## A crystal among films that contain phosphorus with the target ionisation energy

I went looking among 14 films that contain phosphorus for one with an ionisation energy of 5.33 eV (tolerance 0.02 eV), running SIESTA 5.4.2 with PBE+D3(BJ) on one candidate after another. The atomic positions and cells were taken from a prior PBE relaxation. For each candidate, the band gap is known from calculations done before:

| candidate | crystal structure | film | band gap (eV) |
|---|---|---|---|
| AlGa2B2P5(11-20) | R3m | 3.6 Å | 1.361 |
| Ga2In3As3P2(11-20) | R3m | 8.4 Å | 1.218 |
| AlGaPN(11-20) | R3m | 5.3 Å | 0.653 |
| Al4SbAsP2(010) | Cm | 6.1 Å | 0.165 |
| Al2Ga3As4P(11-20) | R3m | 4.0 Å | 1.872 |
| Al3GaAs3P(11-20) | R3m | 8.0 Å | 1.217 |
| LiPN2(110) | I-42d | 6.4 Å | 2.969 |
| In5As2P3(010) | Cm | 8.6 Å | 1.179 |
| In5As3P2(11-20) | R3m | 4.3 Å | 1.797 |
| AlIn4As3P2(11-20) | R3m | 8.5 Å | 1.263 |
| Al3BP4(010) | Cm | 3.7 Å | 1.764 |
| AlGa2As2P(11-20) | P3m1 | 6.0 Å | 0.426 |
| Al2GaAsP2(010) | Imm2 | 5.9 Å | 0.335 |
| Al4InAs2P3(11-20) | R3m | 8.0 Å | 1.328 |

The choice was guided by earlier results on films that contain phosphorus: those with a larger band gap mostly also have a higher ionisation energy.

The first crystal I calculated was Al3GaAs3P(11-20), which gave 5.23 eV.

As the last result was too low, the search moved to a larger band gap and took Al4InAs2P3(11-20) (1.328 eV), giving 5.33 eV.

So this is the crystal I was looking for, and I stopped after two runs.